**The thickness of a film with (010) faces at which MgZn2O3 (Imm2) attains a given minimum direct gap**

The thickness of a film with (010) faces is sought at which MgZn2O3 (Imm2) has a minimum direct gap of 4.0 eV, within 0.1 eV, using calculations with HSE06@PBE in GPAW. The calculations start from structures relaxed earlier with r2SCAN. No settings other than 4.8, 9.7, 14.5 and 19.4 Å were accessible to the calculations.

Starting at 9.7 Å, the result is 3.5 eV. With the value too low and only one run so far, a second run at 19.4 Å is needed. It yields 3.3 eV. The direction was wrong, so 4.8 Å, on the other side, is tried next. It gives 3.9 eV. The search thus ends after three runs, the target of 4.0 eV being met within the tolerance.